Searching crystals of three elements for a wanted maximum zone-centre phonon frequency without LO shift

We search 10 crystals of three elements for one with a maximum zone-centre phonon frequency without LO shift of 914.10 cm⁻¹, allowing 20.00 cm⁻¹ either way. Each candidate is calculated on its own, with PET-MAD-S 1.6+D3(BJ) in UPET.

Before we start, it helps to look at the volume per atom of each candidate. These values come from earlier calculations:

| candidate | structure | volume per atom (Å³) |
|---|---|---|
| MoSnS4 | I-4 | 27.49 |
| Zr3Si3N8 | R-3m | 10.79 |
| YGa2N3 | P-3m1 | 10.93 |
| ZrHfF8 | P2 | 12.04 |
| InSbI6 | R3 | 39.82 |
| Zr3Si3N8 | P-6 | 13.34 |
| AuSbF4 | Cmmm | 17.96 |
| TaRuP | half-Heusler | 16.46 |
| BaSnO3 | cubic perovskite | 13.97 |
| Ga2TeSe | P-6m2 | 27.30 |

Earlier results for crystals of three elements show that those with a larger volume per atom mostly have a lower maximum zone-centre phonon frequency without LO shift. We use this to guide our choice. We start with BaSnO3. Its maximum zone-centre phonon frequency without LO shift comes out as 621.84 cm⁻¹. To bring the value up, we go to a crystal with a smaller volume per atom: Zr3Si3N8 (R-3m), at 10.79 Å³. This gives 911.24 cm⁻¹. This crystal meets the target of 914.10 cm⁻¹, so no more candidates need to be checked. In total the search took two runs.